I looked for the biaxial strain in the (001) plane at which Cd7Te4Se2S (Cm) has a volume per atom of 32.55 Å³, within 0.03 Å³. The runs used SevenNet-0 in SevenNet. We can only run it at -1.6, -0.8, 0, +0.8 and +1.6 %.

I started at 0 %. That gave 32.90 Å³. We are too high at this point. It is known that stretching a crystal usually gives it more volume. That points to −1.6 %, which gives 32.56 Å³. This lies within the tolerance of the target. The search took two runs.